Control of the ionisation energy of GaAs (zinc blende) by thickness of a film with (110) faces

We determine, with rev-vdW-DF2 in VASP 6.6.1, the thickness of a film with (110) faces at which GaAs (zinc blende) attains an ionisation energy of 5.10 eV to within 0.01 eV. All crystal structures had been relaxed with PBEsol prior to these calculations. Calculations are available only at 4, 8, 12.1 and 16.1 Å.

We begin at 16.1 Å and obtain 5.03 eV. The opening run at an extreme setting came out too low, which leaves settings on one side only. At 12.1 Å, the value is 5.05 eV. The step went the right way but not far enough, so 8 Å follows. It gives 5.10 eV. This satisfies the tolerance, and the search is complete after three runs.